The search looks among 15 crystals that contain niobium for one with a maximum zone-centre phonon frequency without LO shift of 867 cm⁻¹, within 20 cm⁻¹. Candidates are calculated one by one with MACE-MPA-0 in MACE. The candidates and their known mean atomic masses are:

```
candidate    structure  mean atomic mass (u)
NbSiAs          P4/nmm                 65.30
NbGaO4          P2_1/c                 37.77
NbCu           WC type                 78.23
Ti2NbMoN4       P4/mmm                 42.58
Ti2NbRu3        P4/mmm                 81.97
Nb3Ga2Fe3C2      P-4m2                 60.97
KLiNb2O6           R32                 32.78
TaNb2VO8          Cmmm                 45.47
HfNbSi2O8        I-4m2                 37.96
HfNb3O8           Immm                 48.77
Sr2NbRuO6         I4/m                 46.52
Nb4VCr2N7         C2/m                 44.61
NbCrS2O2          Cmmm                 40.17
SrNb2Pb3O9       P-3m1                 69.27
Sr3NbGaO7         I4mm                 44.79
```

Earlier results for crystals that contain niobium show that those with a higher mean atomic mass mostly have a lower maximum zone-centre phonon frequency without LO shift. This trend guided the choice of candidates.

A first calculation for HfNb3O8 yields 567 cm⁻¹.

The result falls short of the target. KLiNb2O6, whose mean atomic mass is lower at 32.78 u, follows and gives 865 cm⁻¹.

The search ends with this crystal, which meets the target of 867 cm⁻¹ after two runs.